In this exercise we search among 12 crystals of space group Cm for one whose band gap is 1.3 eV within 0.1 eV. Each candidate is calculated in turn with r2SCAN+rVV10 in VASP. Before these calculations, the structures were relaxed with PBEsol, a different method.

Before any calculation, the mean atomic mass of all candidates is known. It is listed below.

| candidate | mean atomic mass (u) |
|---|---|
| Si3Ge4Sn3 | 73.1 |
| Al3InO6 | 29.2 |
| Al2Ga3Sb3As2 | 77.8 |
| Al3Ga2InAs6 | 65.4 |
| NbWAsP3 | 74.1 |
| PbH2O2 | 48.2 |
| Al2Ga3N5 | 33.3 |
| YSc2AlGaN5 | 34.6 |
| NbWSi2Ge2 | 79.7 |
| Nb3Si3C5 | 38.5 |
| Ga3AlN4 | 36.5 |
| Ga2In2Sb3As | 101.2 |

For crystals of space group Cm, earlier results indicate that mean atomic mass and band gap mostly run against each other. A higher mean atomic mass tends to mean a smaller value of band gap, and we let this steer the search.

The search opens with Al2Ga3N5, whose band gap is 3.0 eV. The value lies above the target, so the next candidate should have a higher mean atomic mass. We take Al3Ga2InAs6, with 65.4 u, and obtain 1.3 eV. This is the crystal we were looking for, and it took two runs to find it.